Which of these 16 crystals that contain sulfur has a longitudinal speed of sound of 2.853 km/s? We accept anything within 0.100 km/s and check candidates one by one with MACE-MPA-0 calculations in MACE.

Each candidate's volume per atom is already known from earlier calculations, and the table collects them:

```
candidate    structure  volume per atom (Å³)
Al2Ga2Bi2S9       Pbam                23.612
MgHgS2             R3m                25.148
Cu2Ag2SO          Cmm2                19.371
Mg2Cd2TeS3        P3m1                27.025
Bi4TeSO4          Cmmm                19.223
Cd4Hg2Te5S        P3m1                35.268
LiBS2            I-42d                14.862
Ba3CaRu2S9       P-3m1                24.363
CdZnS2             R3m                23.131
Sr3SO2           P-3m1                20.709
MgCd4Te4S           Cm                33.954
Zn2Cd4Se5S        P3m1                27.328
TaSO              Cmmm                15.486
InPbS2          P4/mmm                25.162
NbVCS              R3m                12.850
GaTlCu2S4        I-42m                20.953
```

Earlier results for crystals that contain sulfur show that those with a larger volume per atom mostly have a lower longitudinal speed of sound, and we use this to guide the choice. We begin with MgHgS2. The calculation gives 3.971 km/s. The result exceeds the target, so a larger volume per atom is needed. MgCd4Te4S has 33.954 Å³ and gives 3.294 km/s. Too high. Cd4Hg2Te5S, whose volume per atom is 35.268 Å³, is larger in volume per atom and gives 2.904 km/s. So this crystal is the one we wanted, and we are done.